### Setting the volume per atom of Ti2ZnCuSi4 (P-4m2) by adjusting the biaxial strain in the (110) plane

We look for the biaxial strain in the (110) plane that brings the volume per atom of Ti2ZnCuSi4 (P-4m2) to 14.12 Å³, allowing a deviation of 0.04 Å³. Each run uses PBEsol in VASP 6.6.1. The available settings are 0, +1.2, +2.4 and +3.6 %, and no other values can be run.

The search begins with a run at +1.2 %, which gives 13.84 Å³. The value so far is too low. Since stretching a crystal usually gives it more volume, the next setting to try is +3.6 %, which gives 14.39 Å³. A straight line through the last two runs reaches the target at about +2.4 %. The nearest available setting is +2.4 %, which gives 14.11 Å³. This is within the tolerance of the target, so the search ends here.

For reference, all runs from this solution are collected here in the order they were carried out.

```
strain (%)	volume per atom (Å³)
1.2	13.84
3.6	14.39
2.4	14.11
```